## Searching crystals of space group Cm for a target band gap

Among 10 crystals of space group Cm, one with a band gap within 0.100 eV of 1.908 eV is sought. Calculations with PBE0@PBE in GPAW 26.7.0 are run for one candidate at a time. For the crystal structures, a prior relaxation with PBE+D3(BJ) was used.

For each candidate, the table gives the mean atomic mass, which is known beforehand.

```
candidate      mean atomic mass (u)
Bi2Sb2Te4SeS                 128.29
AlGa2In3Se3S3                 70.33
Mg4I3Br5                      73.12
GaInSeS                       73.89
Hf3Se2S4                      91.29
W2SeS3                        90.47
In2Sb2Te3S3                   95.21
Li3AuH4O4                     23.82
Ga3Te2Se                      90.56
Mo2TeS3                       69.28
```

Earlier results for crystals of space group Cm show that those with a higher mean atomic mass mostly have a smaller band gap. This guides the choice of candidates.

The first candidate is Mg4I3Br5, and its band gap comes out as 5.398 eV. Since the value is above the target, a candidate with a higher mean atomic mass is chosen: Bi2Sb2Te4SeS, at 128.29 u. Its result is 1.042 eV. With the result too low, In2Sb2Te3S3 follows, having a lower mean atomic mass of 95.21 u. It gives 0.961 eV. Contrary to the rule of thumb, In2Sb2Te3S3 took the value further from the target. Clearly mean atomic mass does not decide everything, and the search continues. Since the value is below the target, a candidate with a lower mean atomic mass is chosen: GaInSeS, at 73.89 u. Its result is 2.088 eV. The result exceeds the target. Moving to a higher mean atomic mass, the next candidate is W2SeS3 (90.47 u), which gives 1.979 eV. With this result, the search has found its crystal.